Among 13 crystals of four elements, one is sought whose band gap lies within 0.090 eV of 0.610 eV. The band gap is obtained candidate by candidate from GLLB-SC calculations in GPAW 26.7.0. The geometries were taken from an earlier relaxation with rev-vdW-DF2. The mean atomic mass of each candidate is already known and is listed below.

| candidate | structure | mean atomic mass (u) |
|---|---|---|
| WMoTe2Se2 | Cm | 115.49 |
| Sc2GeSb2Se7 | P-3m1 | 79.90 |
| Ge2BiSb3Te8 | Cm | 124.31 |
| ZrPtSe2S2 | Pm | 84.73 |
| SiSnS2F2 | Pmn2_1 | 41.49 |
| Ge2SbAsTe5 | P3m1 | 108.88 |
| Ge3PbTe3S | Pm | 104.99 |
| Ge3SnSe3S | Pm | 75.70 |
| Pb4TeSe2S | Pmm2 | 143.30 |
| Ge2BiSb3Se8 | Cm | 96.52 |
| GaB3PN3 | Pmm2 | 21.89 |
| ZrSn2SeS5 | P3m1 | 63.10 |
| MgZn2SnO4 | Cm | 42.22 |

For crystals of four elements, earlier calculations indicate that the band gap is mostly smaller where the mean atomic mass is higher. The selection of candidates follows this trend.

WMoTe2Se2 is taken first. Its band gap is 1.243 eV. The value lies above the target, so Pb4TeSe2S, whose mean atomic mass of 143.30 u is higher, is calculated next, giving 0.591 eV. The result falls within the tolerance of the target, so this is the crystal being sought.